**Screening copper vacancies for defect formation energy**

This section identifies which of 13 copper vacancies has a defect formation energy of 0.703 eV, within 0.060 eV. The defect formation energy is calculated for one candidate at a time with PBE in the unnamed plane-wave code.

The table below lists the outward shift of the neighbours of each candidate, taken from earlier calculations.

```json
[
  {"candidate": "CuAg2Mo2", "crystal structure": "I4mm", "defect": "Cu vacancy, cell of 24 atoms", "mean outward shift of neighbours (Å)": -0.02},
  {"candidate": "AlGaCu2O4", "crystal structure": "P-3m1", "defect": "Cu vacancy, cell of 31 atoms", "mean outward shift of neighbours (Å)": 0.05},
  {"candidate": "SrCu4As2", "crystal structure": "R-3m", "defect": "Cu vacancy (next to 4 As and 6 Cu), cell of 27 atoms", "mean outward shift of neighbours (Å)": -0.08},
  {"candidate": "CdCu3O4", "crystal structure": "P3m1", "defect": "Cu vacancy (site 3 of 3), cell of 31 atoms", "mean outward shift of neighbours (Å)": 0.23},
  {"candidate": "SrCaCu10", "crystal structure": "P6/mmm", "defect": "Cu vacancy (site 1 of 3), cell of 35 atoms", "mean outward shift of neighbours (Å)": -0.02},
  {"candidate": "CuAg3I4", "crystal structure": "P-43m", "defect": "Cu vacancy, cell of 31 atoms", "mean outward shift of neighbours (Å)": 0.07},
  {"candidate": "Cu2GeSe3", "crystal structure": "Cc", "defect": "Cu vacancy (site 1 of 2), cell of 35 atoms", "mean outward shift of neighbours (Å)": -0.08},
  {"candidate": "GaCuO2", "crystal structure": "P6_3/mmc", "defect": "Cu vacancy, cell of 31 atoms", "mean outward shift of neighbours (Å)": 0.06},
  {"candidate": "CuO", "crystal structure": "P4_2/mmc", "defect": "Cu vacancy, cell of 31 atoms", "mean outward shift of neighbours (Å)": 0.21},
  {"candidate": "Cu6SeS5", "crystal structure": "P3m1", "defect": "Cu vacancy (site 6 of 6), cell of 35 atoms", "mean outward shift of neighbours (Å)": -0.02},
  {"candidate": "Ba2YCu3O8", "crystal structure": "P4/mmm", "defect": "Cu vacancy (6-fold site), cell of 27 atoms", "mean outward shift of neighbours (Å)": 0.16},
  {"candidate": "LaCuO2", "crystal structure": "R-3m", "defect": "Cu vacancy, cell of 31 atoms", "mean outward shift of neighbours (Å)": 0.22},
  {"candidate": "Al2CuIr", "crystal structure": "Cmme", "defect": "Cu vacancy, cell of 31 atoms", "mean outward shift of neighbours (Å)": -0.04}
]
```

The choice of candidates rests on a trend seen in earlier results for copper vacancies, where a larger outward shift of the neighbours mostly comes with a higher defect formation energy.

1. The search begins with the Cu vacancy in AlGaCu2O4, whose defect formation energy comes out as 0.988 eV.
2. The value lies above the target. The search therefore moves to the Cu vacancy in CuAg2Mo2, with a smaller outward shift of the neighbours of −0.02 Å, and obtains 1.224 eV.
3. Contrary to the guide, the result for the Cu vacancy in CuAg2Mo2 lies further from the target. The outward shift of the neighbours alone does not decide the outcome, so the search proceeds. As the result exceeds the target, the next candidate has a smaller outward shift of the neighbours. This is the Cu vacancy in SrCu4As2, at −0.08 Å, which gives 0.009 eV.
4. Following a straight line through the two most recent results leads to an outward shift of the neighbours near −0.05 Å. The next candidate is therefore the Cu vacancy in Al2CuIr, at −0.04 Å, giving 0.678 eV.

The result matches the target of 0.703 eV within the tolerance, so this is the crystal that was looked for.